To find a crystal with a transverse speed of sound of 1.875 km/s, within 0.090 km/s, among 16 crystals of space group P1, the candidates are calculated successively with PET-OMat-S in UPET. The following table lists the candidates together with their known mean atomic mass.

```
candidate      mean atomic mass (u)
Li2CuWMoO8                       37
Li6Sb2Se3S3                      44
Ag4SiGeS6                        60
SiGe2Pb                          95
Si6PbC                           48
ZnGa2CdCu2S6                     53
MgZnGeSnN4                       42
WMo3O12                          41
Co6PtRh4Ir                       96
Mg2AsP7                          34
NbVZnCdO7                        39
Mg4SiGeSn2N8                     34
CdAg2HgAs2S6                     73
MgZnCd2Se4                       79
Zn4Si2GeSnN8                     39
Al3GaIn4As4P4                    65
```

Among crystals of space group P1, a higher mean atomic mass has in earlier results mostly gone together with a lower transverse speed of sound. The search draws on this tendency.

The first calculation, for Mg2AsP7, gives a transverse speed of sound of 3.337 km/s. To lower the result, the search moves to a higher mean atomic mass, selecting MgZnCd2Se4 (79 u). The value obtained is 1.954 km/s. Accordingly, this is the crystal that was looked for, and no further candidates need be examined.